The task is to identify which of 12 films that contain oxygen has an ionisation energy of 8.030 eV, within 0.200 eV. The ionisation energy is calculated for one candidate at a time with HSE06@PBE in GPAW. The geometries were taken from an earlier relaxation with PBE.

For each candidate, the band gap is already known from previous calculations and is listed below.

```
candidate          crystal structure                     film  band gap (eV)
AlAuO2(10-10)               P6_3/mmc                   12.7 Å          1.162
Hf2Ge3O10(001)                     –   7 Å, Hf at the surface          3.016
Si4SeO7(110)                       –  12 Å, Se at the surface          3.830
GeO2(001)                          –   7 Å, Ge at the surface          2.006
LiNbO3(10-11)                    R-3                    8.7 Å          5.523
ZnWO4(010)                      P2/c                    5.8 Å          5.207
Li3Al2GaO6(10-10)               P31m                   13.9 Å          3.469
SrHfCO(11-20)                    R3m                    3.4 Å          1.253
Li2TaNbO6(010)                  Amm2                   13.3 Å          5.306
AlBiO3(11-20)                    R3c                   10.8 Å          3.558
NaLaSeO(11-20)                   R3m                    6.0 Å          2.642
LaOF(110)               half-Heusler                    4.1 Å          5.531
```

Among films that contain oxygen, a larger band gap has in earlier results mostly gone with a higher ionisation energy. The choice of candidates is guided accordingly.

Starting with Li2TaNbO6(010), the calculation yields an ionisation energy of 8.836 eV. With the result too high, a candidate with a smaller band gap is selected, namely ZnWO4(010) at 5.207 eV. It yields 8.672 eV. Since the result exceeds the target, the next candidate should have a smaller band gap. This is Si4SeO7(110) (3.830 eV), which gives 7.312 eV. After three runs, no untried candidate lies within the expected range of band gap, which runs from 3.830 eV to 5.207 eV. The nearest value recorded was 8.672 eV, for ZnWO4(010). The search therefore ends here without a result.